Using SevenNet-0 in SevenNet, we look for a crystal with a Young's modulus of 241.60 GPa, within 8.00 GPa, among 12 crystals that contain tin. The candidates are calculated one by one. The table below lists the formation energy for each candidate, taken from earlier calculations.

```
candidate           formation energy (eV/atom)
Zr2SiSnO8 (Pmmm)                        -2.589
CaCuAuSn2 (P1)                          -0.415
K2Si2Sn2O7 (P-3m1)                      -2.252
CaCu2Sn2 (C2/m)                         -0.335
Sr2HfSnO6 (P4/m)                        -2.846
HfSi2SnO8 (I-4)                         -2.599
MgPt4Sn (F-43m)                         -0.442
Zr3Sn3N8 (R-3m)                         -0.598
Mg4GeSnO8 (P3m1)                        -2.210
Hf6SiSnO16 (C2/m)                       -3.151
HgSnCO (R3m)                             0.194
Ba3Ru2SnO9 (P-3m1)                      -1.893
```

To choose the next candidate, we use a trend seen in earlier results for crystals that contain tin: those with a higher formation energy mostly have a lower Young's modulus.

1. For K2Si2Sn2O7, our first candidate, the calculation gives 62.04 GPa.
2. The result is below the target. We therefore pick a crystal with a lower formation energy, Hf6SiSnO16 (-3.151 eV/atom), and get 242.18 GPa.

That is close enough to the target of 241.60 GPa, so the search ends with this crystal after two runs.